Finding a target formation energy among crystals that contain germanium

We search 12 crystals that contain germanium for a formation energy of -0.404 eV/atom, within 0.090 eV/atom, running MACE-MPA-0 in MACE on a single candidate at each step.

Earlier calculations give the mean nearest-neighbour distance of each candidate, as listed below.

```
candidate           mean nearest-neighbour distance (Å)
MnCo2Ge (Heusler)                                  2.48
HfSiGeSnO8 (P2)                                    1.80
Al2Ga2GeSb2Te (C2)                                 2.56
Ge3SnO8 (Cmmm)                                     1.93
Ge2SnO6 (C2)                                       1.79
VRuGe2 (Heusler)                                   2.64
Co3RuSi2Ge2 (Cm)                                   2.37
La2HgGeO6 (P4/mmm)                                 2.14
SiGe2SnO8 (Cmmm)                                   1.87
SiGeO4 (P1)                                        1.67
Ge5Sn2Pb3 (I-4m2)                                  2.70
MgGeN2 (P3m1)                                      1.90
```

Among crystals that contain germanium, a larger mean nearest-neighbour distance mostly goes with a higher formation energy, according to earlier results. The search uses this to choose among the candidates.

First, we calculate HfSiGeSnO8 and obtain -2.477 eV/atom.

The result lies below the target. We move to a larger mean nearest-neighbour distance and take Al2Ga2GeSb2Te (2.56 Å), which yields -0.162 eV/atom.

The last two results suggest, by a linear estimate, a mean nearest-neighbour distance of about 2.48 Å, so the next candidate is MnCo2Ge (2.48 Å). Its result is -0.259 eV/atom.

From a straight line through the two latest points, the target lies at a mean nearest-neighbour distance of about 2.36 Å. Among the rest, Co3RuSi2Ge2 with 2.37 Å is closest. It returns -0.335 eV/atom.

This meets the target of -0.404 eV/atom, and the search stops after four runs.